**TaCoW2 (F-43m): volume per atom against biaxial strain in the (001) plane**

We look for the biaxial strain in the (001) plane at which TaCoW2 (F-43m) has a volume per atom of 15.468 Å³. A deviation of up to 0.008 Å³ is accepted. Each run is a SevenNet-0 calculation with SevenNet 0.13.0. Only the settings 0, +1, +2 and +3 % are available for runs.

Starting point: 0 %. This gives 15.302 Å³. The last result is too low. The relevant physics is that stretching a crystal usually gives it more volume. +2 % lies on the side this suggests. Its result is 15.411 Å³. A straight line through the last two points hits the target near +3.0 %. Running at +3 %, the closest setting, gives 15.471 Å³. The result falls within the tolerance. The search is done, with three runs in total.

Here is the full list of runs. The order is the order in which they were made.

```
strain (%),volume per atom (Å³)
0,15.302
2,15.411
3,15.471
```